The question is which of 14 crystals that contain bromine has a density of 5.077 g/cm³, within 0.080 g/cm³. We calculate the density one candidate at a time, with r2SCAN in VASP. We already know the mean atomic mass of all candidates, as follows.

```json
[
  {"candidate": "RbBrO3", "structure": "R3m", "mean atomic mass (u)": 42.67},
  {"candidate": "Cs2PbPBr", "structure": "Cmmm", "mean atomic mass (u)": 116.78},
  {"candidate": "SnPbBr2F2", "structure": "P4mm", "mean atomic mass (u)": 87.29},
  {"candidate": "Mg4PBr5", "structure": "P-62m", "mean atomic mass (u)": 52.77},
  {"candidate": "K2PdBr4", "structure": "P4/mmm", "mean atomic mass (u)": 72.03},
  {"candidate": "InBr", "structure": "Cmcm", "mean atomic mass (u)": 97.36},
  {"candidate": "ZnCd2Br4F2", "structure": "I4/mmm", "mean atomic mass (u)": 71.98},
  {"candidate": "Cs2CdHgBr6", "structure": "Fm-3m", "mean atomic mass (u)": 105.82},
  {"candidate": "Li6VBr7Cl", "structure": "I4mm", "mean atomic mass (u)": 45.82},
  {"candidate": "In6Br5Cl", "structure": "C2/m", "mean atomic mass (u)": 93.66},
  {"candidate": "K5Br2Cl3", "structure": "C2/m", "mean atomic mass (u)": 46.16},
  {"candidate": "CsSnBrCl2", "structure": "P4/mmm", "mean atomic mass (u)": 80.48},
  {"candidate": "Rb2SnI4BrCl", "structure": "I4mm", "mean atomic mass (u)": 101.40},
  {"candidate": "K2PbPBr", "structure": "Cmmm", "mean atomic mass (u)": 79.25}
]
```

We are guided by earlier results for crystals that contain bromine, in which those with a higher mean atomic mass mostly show a higher density.

1. For K2PdBr4, the first candidate, the density is 3.516 g/cm³.
2. The result falls short of the target. Next comes Cs2CdHgBr6, with a higher mean atomic mass of 105.82 u, and it gives 5.059 g/cm³.

So this is the crystal in question, and no further candidates need to be checked.